Dependence of the volume per atom of MgCdTeS (P3m1) on biaxial strain in the (0001) plane

This section determines the biaxial strain in the (0001) plane at which the volume per atom of MgCdTeS (P3m1) equals 30.14 Å³ to within 0.05 Å³, using PW91 calculations in VASP 6.6.1. Calculations can be carried out only at 0, +1, +2 and +3 %.

The initial run is made at 0 % and yields 29.79 Å³.

The current value is too low. It is known that stretching a crystal usually gives it more volume. The search therefore moves to +1 %, which yields 30.15 Å³.

Since this is within the tolerance, the search terminates here, having required two runs.

Interpolation between the runs places the setting for exactly 30.14 Å³ at about +0.97 %.